Finding the biaxial strain in the (0001) plane that gives Ga3Pt2 (P-3m1) the wanted volume per atom

This part looks for the biaxial strain in the (0001) plane that gives Ga3Pt2 (P-3m1) a volume per atom of 16.170 Å³, within 0.020 Å³. All runs use PBEsol in the unnamed plane-wave code. We can only run the calculation at -0.75, 0, +0.75 and +1.5 %.

At 0 %, the first run gives 16.275 Å³.

So far the result is too high. We know that stretching a crystal usually gives it more volume, and that points the search toward −0.75 %. The run with −0.75 % gave 16.177 Å³. That is within the tolerance, so the search stops here.